Our task is to find, among 13 crystals that contain carbon, a crystal whose shear modulus is 172 GPa, within 5 GPa. Each candidate is calculated in turn with PET-OMAD-S, using UPET 0.3.1. Earlier calculations have already provided the formation energy for all candidates. They are collected in the following table.

| candidate | structure | formation energy (eV/atom) |
|---|---|---|
| TiC | zinc blende | -0.1169 |
| TaNb5C6 | P-6m2 | -0.2541 |
| Hf4C3N | Cmmm | -1.3080 |
| Ti6C5N | C2/m | -1.1330 |
| Ti2NbCN2 | Imm2 | -1.4668 |
| TaNb2CN2 | Pm | -0.9645 |
| Ta2Nb2CN3 | Cmm2 | -1.1318 |
| TaWSi2C4 | I-4 | 0.2830 |
| Ti4Ta2NbMoC8 | Pm | -0.7442 |
| NbMo2CN2 | P3m1 | -0.6421 |
| ZrSiGeC | R3m | -0.0140 |
| TiNbAlC | P-6m2 | -0.6892 |
| LiAlC | P6_3/mmc | 0.0843 |

For crystals that contain carbon, earlier results suggest that formation energy and shear modulus mostly move in opposite directions. A candidate with a higher formation energy is therefore likely to have a lower shear modulus, and we choose accordingly. Our first candidate, Ti4Ta2NbMoC8, has a shear modulus of 159 GPa. The value lies below the target. Moving to a lower formation energy, we calculate TaNb2CN2, whose formation energy is -0.9645 eV/atom, and get 153 GPa. Here the rule of thumb fails: the result for TaNb2CN2 moved away from the target. The formation energy alone does not fix the outcome, and we keep searching. We fall short of the target, so the next candidate is Ti6C5N, with a lower formation energy of -1.1330 eV/atom. Its result is 161 GPa. Joining the last two results by a straight line, we expect the target at a formation energy near -1.3647 eV/atom. The closest remaining candidate is Hf4C3N (-1.3080 eV/atom), which gives 170 GPa. This value is within the tolerance, so this crystal is the one we wanted.